Exercise: at which biaxial strain in the (001) plane does the band gap of ZrO2 (P2_1/c) reach 3.600 eV, within 0.010 eV? We answer this with calculations using PBEsol in VASP 6.6.1. The allowed settings are -4.5, -3, -1.5 and 0 %. We cannot run a calculation at any other setting.

First, a run at 0 %. This gives 3.573 eV. Since the first run sits at the end of the range and gives a value that is too low, only one direction is open. We try −1.5 %. This gives 3.635 eV. No setting meets the tolerance. The target 3.600 eV falls between the results for −1.5 % and 0 %, which are neighbouring settings. The closer of the two is 0 %. It gives 3.573 eV. A linear estimate puts the target at about −0.7 %.